The target is a volume per atom of 27.508 Å³ for In5As2P3 (Cm), within 0.010 Å³, and the setting to be found is the strain along [001] under uniaxial stress. All runs use PBE in the unnamed code. The available settings are limited to -1.5, -1, -0.5 and 0 %, and no runs are possible between or beyond them.

A first run at 0 % gives 27.661 Å³. So far the result is too high. It is known that stretching a crystal usually gives it more volume, and this points to -1 % as the next setting. That run gives 27.509 Å³. This is within the tolerance, so the search ends here after two runs.